We go through 11 crystals that contain nitrogen one at a time, computing the electronic permittivity with r2SCAN in the unnamed plane-wave code, until one lands within 0.20 of 6.10. Earlier calculations give the band gap for each candidate, listed in the table below.

\begin{tabular}{lrr}
\hline
candidate & structure & band gap (eV) \\
\hline
TiZnN2 & P3m1 & 1.3 \\
Ca3N2 & R-3c & 1.2 \\
ScAl2N3 & P6\_3mc & 3.6 \\
SiN & Pnnm & 2.0 \\
ThCN & C2/m & 1.7 \\
Mg2SiSnN4 & P2\_1 & 2.8 \\
Si3N4 & Fd-3m & 4.0 \\
AlGa4N5 & I-4m2 & 2.6 \\
ZnGeN2 & P2\_1/c & 2.1 \\
ScAlIn2N4 & P-42m & 1.8 \\
YSc2In2N5 & Immm & 1.5 \\
\hline
\end{tabular}

Among crystals that contain nitrogen, a larger band gap mostly goes with a lower electronic permittivity, according to earlier results. The search uses this to pick candidates.

First candidate: AlGa4N5. Its electronic permittivity comes out at 5.20.

Below target, so a smaller band gap is next: ZnGeN2 (2.1 eV) gives 5.36.

Since the value is too low, we try ThCN, which has a smaller band gap (1.7 eV). Result: 6.55.

The linear estimate from the last two results points to a band gap near 1.9 eV. The closest remaining candidate is ScAlIn2N4, at 1.8 eV. Result: 6.05.

This is the crystal we want, and the search ends.